## Selecting among crystals of the CsCl type by Sommerfeld coefficient

The aim is to find, among 10 crystals of the CsCl type, a crystal whose Sommerfeld coefficient comes to 21.589 mJ/(K²·mol of atoms) within 0.200 mJ/(K²·mol of atoms). The Sommerfeld coefficient of one candidate at a time is calculated with PBEsol+DMFT in w2dynamics 1.1.5 on the bands of Quantum ESPRESSO 7.5. The calculations start from crystal structures that had previously been relaxed with PBEsol. DMFT describes the paramagnet at 600 K.

Values of the quasiparticle mass enhancement for all candidates, taken from earlier calculations, appear in the following table.

| candidate | mass enhancement |
|---|---|
| NbMo | 1.093 |
| MnAl | 4.317 |
| AlFe | 1.713 |
| AgRu | 1.455 |
| WMo | 1.056 |
| TaMo | 1.059 |
| GaNi | 1.194 |
| FeSn | 1.928 |
| GaCo | 1.494 |
| TiCo | 1.596 |

The choice of candidates followed a trend seen in earlier results for crystals of the CsCl type, where a larger quasiparticle mass enhancement mostly comes with a larger Sommerfeld coefficient.

1. The first candidate is AlFe, which gives 5.569 mJ/(K²·mol of atoms).
2. To bring the value up, the search turns to MnAl, which has a larger quasiparticle mass enhancement of 4.317. Its result is 21.720 mJ/(K²·mol of atoms).

The target is met by MnAl, with 21.720 mJ/(K²·mol of atoms). This took two runs in all.